### The share of As replaced by P at which AlAs (zinc blende) reaches a given band gap

To find the share of As replaced by P at which AlAs (zinc blende) has a band gap of 2.227 eV (within 0.010 eV), calculations were run with HSE06@PBE using GPAW. The crystal structures had been relaxed with PBEsol before these calculations were made. Within this data set, results can only be looked up at 0, 16.7, 66.7, 83.3 and 100 %.

Starting at 16.7 %, the calculation gives 2.094 eV.

Too low so far. A second point is needed to find the direction, and the run at 66.7 % gives 2.192 eV.

A linear estimate from the last two runs gives about 85 %. The next run is therefore at 83.3 %, the nearest available setting, and the result is 2.229 eV.

This is within the tolerance, and the search ends after three runs.